Here the search runs over 16 crystals that contain titanium: the aim is a mean nearest-neighbour distance of 2.1877 Å, within 0.0200 Å, and each candidate is calculated on its own with PBEsol in VASP.

The candidates and their known values of mean atomic mass are these:

```
candidate              mean atomic mass (u)
Ti2Cr2CuAgS8 (Imm2)                    44.8
SrTiPb2O6 (P4mm)                       64.6
NaTi2BiO6 (R3)                         42.4
Ti2CoCu (Pm)                           54.6
TiNb3N4 (Pm-3m)                        47.8
TiSiS4 (Cmmm)                          34.0
TiTaSiGe (Pmmm)                        82.4
TiPdSi (half-Heusler)                  60.8
ZrTi2C3 (Immm)                         37.2
TiNb2B6 (R-3m)                         33.2
Ti4CN3 (P4/mmm)                        30.7
TiN (rock salt)                        30.9
HfTiMoN3 (I4mm)                        60.7
Ti2MnCrO6 (R3)                         29.9
CaTi2S4 (P2/m)                         37.7
CaTi2ZnO6 (P4/mmm)                     29.7
```

The choice is guided by what earlier results show for crystals that contain titanium: those with a higher mean atomic mass mostly also have a larger mean nearest-neighbour distance. First up is CaTi2S4: its mean nearest-neighbour distance comes out at 2.4701 Å. The last result is too high. Going to a lower mean atomic mass means CaTi2ZnO6, with 29.7 u, and its result is 2.0622 Å. A straight line through the last two results puts the target at a mean atomic mass of about 32.2 u. The nearest of the remaining candidates is TiNb2B6, at 33.2 u, and it gives 1.9724 Å. Contrary to the rule of thumb, TiNb2B6 takes us further from the target, a reminder that the mean atomic mass is not the whole story. We carry on. Since the value is below the target, a crystal with a higher mean atomic mass comes next. ZrTi2C3, whose mean atomic mass is 37.2 u, yields 2.1777 Å. This is the crystal being sought, so the search ends here.